Finding the pressure that brings GeO2 (rutile) to a chosen density

We look for the pressure that brings the density of GeO2 (rutile) to 6.237 g/cm³, within 0.009 g/cm³, using r2SCAN+rVV10 calculations in VASP 6.6.1. Only the settings 0, 2, 4 and 8 GPa are available for calculation.

The first run, at 2 GPa, gives 6.287 g/cm³. The current value is too high. It is known that pressure raises the density, so the search shifts to 0 GPa and finds 6.238 g/cm³. The value falls inside the tolerance around the target, which ends the search after two runs.